Solution: choosing among crystals that contain thallium by effective hole mass

Out of 10 crystals that contain thallium, we want the one with an effective hole mass of 0.546 mₑ, within 0.020 mₑ. Calculations use r2SCAN in the unnamed code and treat one candidate at a time.

Before starting, it helps to collect what earlier calculations tell us about the band gap of each candidate:

| candidate | structure | band gap (eV) |
|---|---|---|
| Tl2SeS | Ima2 | 0.60 |
| ZnInTlO4 | R3m | 0.37 |
| TlAgTe | Cmcm | 0.72 |
| Tl4Se3S | Fmm2 | 0.46 |
| AlTlAsP | Pmm2 | 0.47 |
| Tl4SeS3 | Fmm2 | 0.69 |
| TlAgTe | Pnma | 0.90 |
| Y3ZnTlP4 | P-43m | 1.21 |
| TlAgS | Pnma | 0.64 |
| YTlO3 | R32 | 1.52 |

In earlier work on crystals that contain thallium, crystals with a larger band gap mostly had a larger effective hole mass. We rely on this trend, within crystals that contain thallium, to pick the next candidate. Starting with ZnInTlO4, we find an effective hole mass of 0.473 mₑ. The result is below target, so Tl4Se3S, with a larger band gap of 0.46 eV, is next. It gives 0.495 mₑ. A straight line through the last two results puts the target at a band gap of about 0.67 eV. Of the crystals left, Tl4SeS3 comes nearest (0.69 eV), and it gives 0.543 mₑ. So this is the crystal we were looking for.